**The strain normal to the plane of Si3N4 (P6_3/m) as a function of biaxial strain in the (0001) plane**

At which biaxial strain in the (0001) plane does the strain normal to the plane of Si3N4 (P6_3/m) come to 0.3 %, within 0.1 %? We answer this with calculations using PBE+D3 in CP2K 2026.2. The settings available for the runs were -1.5, -0.75, +0.75 and +1.5 %, and no others.

At +0.75 %, the first calculation gives -0.3 %.

The value so far is too low. Since a crystal that is stretched in a plane usually gets thinner across it, the next setting should lie on the side that corrects this, so we try -1.5 %, which gives 0.6 %.

A straight line through the last two runs reaches the target at about -0.75 %. The nearest available setting is -0.75 %, which gives 0.3 %.

The result is within the tolerance, so the search is complete after three runs in total.